## Finding the biaxial strain in the (001) plane that gives InP (zinc blende) a set density

At which biaxial strain in the (001) plane would the density of InP (zinc blende) come to 4.805 g/cm³, within 0.009 g/cm³? We answered this with PBEsol runs in GPAW. The search was limited to the settings for which runs were possible, namely -2, -1, 0, +1 and +2 %.

We started at 0 %, which gave 4.789 g/cm³.

So far the value had been too low. As stretching a crystal usually lowers its density, the search continued at -1 %, where the result was 4.833 g/cm³.

The target of 4.805 g/cm³ fell between the results of two adjacent settings, -1 % and 0 %. Neither was within the tolerance, so the search found no setting. The closest result, 4.789 g/cm³, came from 0 %. A linear estimate placed the target near -0.4 %.